## Finding a crystal with a chosen formation energy among crystals that contain caesium

We look for a crystal among 10 crystals that contain caesium whose formation energy is -3.125 eV/atom, to within 0.070 eV/atom. Each candidate is calculated in turn with PET-MAD-S 1.6, using UPET 0.3.1.

For each candidate, the volume per atom is already known from previous calculations. The values are:

```
candidate,structure,volume per atom (Å³)
Cs2Pb2I3Cl3,Pmm2,43.86
Cs2SnF6,P-3m1,19.12
Cs2AgSbCl6,Fm-3m,30.74
Cs3KF4,Pm-3m,25.58
Cs3RbF4,Cmmm,26.00
Cs3RbLi2In2Cl12,R3m,27.86
Cs2SiS4,C2/m,32.16
CsLaZnTe3,Cmcm,39.46
Cs5RbCl6,P2/m,34.65
Cs2MgZnF6,Fm-3m,14.85
```

Earlier results for crystals that contain caesium show that those with a larger volume per atom mostly have a higher formation energy. This guides the choice of the next candidate.

1. For Cs2Pb2I3Cl3, the first crystal calculated, the result is -1.530 eV/atom.
2. This is too high, so a crystal with a smaller volume per atom is next: Cs3RbF4, whose volume per atom is 26.00 Å³. It gives -2.877 eV/atom.
3. From a linear estimate through the last two results, the target lies near a volume per atom of 22.71 Å³. The closest remaining candidate is Cs3KF4, at 25.58 Å³, which gives -2.858 eV/atom.
4. Contrary to the rule of thumb, Cs3KF4 lies further from the target than before. So the volume per atom does not decide alone, and we go on. Since the value is too high, the next candidate is Cs2SnF6, with a smaller volume per atom of 19.12 Å³. Its result is -3.032 eV/atom.
5. A straight line through the last two results places the target at a volume per atom of about 15.67 Å³. The closest remaining candidate is Cs2MgZnF6 (14.85 Å³), which gives -3.125 eV/atom.

Since this is within the tolerance of the target, no further crystals need to be examined.